## Which of the point defects in crystals that contain selenium has the wanted change in volume per atom?

To find which of 11 point defects in crystals that contain selenium has a change in volume per atom of 2.3 % within 0.1 %, we run r2SCAN+rVV10 calculations in VASP 6.6.1, one candidate at a time. The distance to the site's neighbours of every candidate is already known from earlier calculations. The table below collects these values.

| candidate | crystal structure | defect | mean distance to neighbours (Å) |
|---|---|---|---|
| ScGe2SbSe5 | P3m1 | 5% Cl | 2.6619 |
| PtSe2 | CdI2 type | Re-doped, cell of 27 atoms | 2.5431 |
| TiMoTe2Se2 | P3m1 | 25% I | 2.8280 |
| CrMoSe2S2 | P3m1 | 12.5% P | 2.3971 |
| HfPtSnSe6 | P3m1 | Bi-doped, cell of 36 atoms | 2.8241 |
| Ti4Te3Se3S2 | P3m1 | 6.25% Sb | 2.7362 |
| Cd3TeSeS | P3m1 | Sb-doped, −1.5% biaxial strain in the (0001) plane, cell of 24 atoms | 2.7362 |
| ZrSe2 | CdI2 type | La-doped, cell of 27 atoms | 2.9249 |
| Ga2TeSe | P6_3mc | Sb-doped, +0.8% biaxial strain in the (0001) plane, cell of 32 atoms | 2.6197 |
| PtSnSe4 | P-3m1 | W-doped, cell of 24 atoms | 2.5390 |
| TaMoTeSe3 | P3m1 | Nb-doped, cell of 24 atoms | 2.6002 |

For point defects in crystals that contain selenium, a larger distance to the site's neighbours has mostly gone along with a larger change in volume per atom in earlier results. That trend guides which candidate to try. The first candidate is Nb-doped TaMoTeSe3, with a change in volume per atom of 0.0 %. Since the result is below the target, the next candidate should have a larger distance to the site's neighbours. We pick Bi-doped HfPtSnSe6 (2.8241 Å), which gives 0.2 %. That is too low, so we turn to a crystal with a larger distance to the site's neighbours: La-doped ZrSe2, whose distance to the site's neighbours is 2.9249 Å. It gives 2.3 %. That makes it the crystal the search was after, and it ends after three runs.